Search among crystals that contain sodium for a target volume per atom

Among 13 crystals that contain sodium, a volume per atom of 15.57 Å³ (tolerance 0.80 Å³) is sought. Each candidate is calculated in turn with MACE-MPA-0 using MACE 0.3.16.

Known values of mean atomic mass for the candidates:

```
candidate           mean atomic mass (u)
Na3PH6O7 (R3)                      12.82
Na3SbS4 (P-42_1c)                  39.87
NaLiO2 (P4/mmm)                    15.48
NaSbTeSe (R3m)                     87.83
NaMgAlSe3 (C2/c)                   51.87
KNa2AuO2 (Pnnm)                    52.34
Na2PtC2 (P-3m1)                    53.02
KNaTaNbO6 (F-43m)                  43.19
Na6SbAsO8 (P23)                    28.91
Na6IClO2 (P4/mmm)                  33.23
NaTlI2 (P4/mmm)                   120.29
NaMgBO3 (C2/c)                     17.68
BaNaCeNbO6 (F-43m)                 48.93
```

Earlier results for crystals that contain sodium show that those with a higher mean atomic mass mostly have a larger volume per atom. This guides the choice.

The first candidate is KNa2AuO2, with a calculated volume per atom of 18.87 Å³. Since the value is above the target, a candidate with a lower mean atomic mass follows: Na3SbS4, at 39.87 u. Result: 24.23 Å³. The result for Na3SbS4 moved away from the target, against the rule of thumb. Mean atomic mass alone does not decide the outcome. The search continues. Since the value is above the target, a candidate with a lower mean atomic mass follows: Na3PH6O7, at 12.82 u. Result: 9.58 Å³. A linear estimate from the last two results gives a mean atomic mass of about 23.88 u. The closest remaining candidate is Na6SbAsO8 (28.91 u), which yields 15.14 Å³. This crystal meets the criterion, so no further candidates are checked.